# Finding the biaxial strain in the (001) plane that gives Al6GaSb7 (I-4m2) a target minimum direct gap

At which biaxial strain in the (001) plane does the minimum direct gap of Al6GaSb7 (I-4m2) reach 0.761 eV, within 0.009 eV? We answer this with PBEsol calculations in VASP. We can only run the calculation at the following settings: -0.5, 0, +0.5 and +1 %.

At 0 %, the starting point, the result is 0.910 eV. We are above the target and need a second point to find the direction. At +1 % the result is 0.766 eV. This is close enough to 0.761 eV, so the search is complete after two runs.